### Determination of the pressure at which Sr2TiSnO6 (P4/mmm) attains a given maximum zone-centre phonon frequency without LO shift

Calculations with rigid-ion Morse in LAMMPS are used to determine the pressure at which the maximum zone-centre phonon frequency without LO shift of Sr2TiSnO6 (P4/mmm) equals 814 cm⁻¹, within 3 cm⁻¹. Only a limited set of settings is available for the calculations, namely 0, 3, 6 and 9 GPa.

A first run is made at 0 GPa, and a value of 790 cm⁻¹ is obtained. A result that is too low was obtained at the extreme setting used first. Hence only the settings on the remaining side need be considered. With 3 GPa, the value 814 cm⁻¹ is found. This is within the tolerance, and the search is ended.